### Solution: choosing the pressure that gives Ba2ZrTiO6 (Pmm2) its wanted lattice parameter c

The task is to find the pressure at which Ba2ZrTiO6 (Pmm2) has a lattice parameter c of 4.204 Å, within 0.007 Å. The runs use MACE-MPA-0 in MACE. Runs can be done only at 0, 3, 6, 9 and 12 GPa.

A first calculation at 0 GPa yields 4.244 Å. Next step: 6 GPa, chosen because the value is too high and pressure usually shortens the lattice parameters. This run gives 4.162 Å. The straight line through the last two points meets the target near 2.9 GPa. Next, then, is 3 GPa, with 4.200 Å. Since this lies within the tolerance of the target value, no further runs are needed.

For reference, here are all the runs in the sequence in which they were made.

\begin{tabular}{lr}
\hline
pressure (GPa) & c (Å) \\
\hline
0 & 4.244 \\
6 & 4.162 \\
3 & 4.200 \\
\hline
\end{tabular}